Search over share of Sb replaced by Bi for a chosen mean nearest-neighbour distance of GaSb (zinc blende)

Runs with PBEsol in VASP are used to find the share of Sb replaced by Bi at which GaSb (zinc blende) reaches a mean nearest-neighbour distance of 2.649 Å. A deviation of up to 0.005 Å is accepted. Calculations are available only at 0, 25, 50, 75 and 100 %.

The first run is at 100 %. It gives 2.741 Å. A value that is too high came from the first run. That run used a setting at the end of the range. The remaining candidates all lie on one side. 50 % comes next. The result is 2.680 Å.

The straight line through the last two points gives 25 %. The nearest possible setting is 25 %. There the value is 2.663 Å. A straight line through the last two runs reaches the target at about 4 %. The nearest available setting is 0 %. It gives 2.647 Å. This is within the tolerance. The search ends here.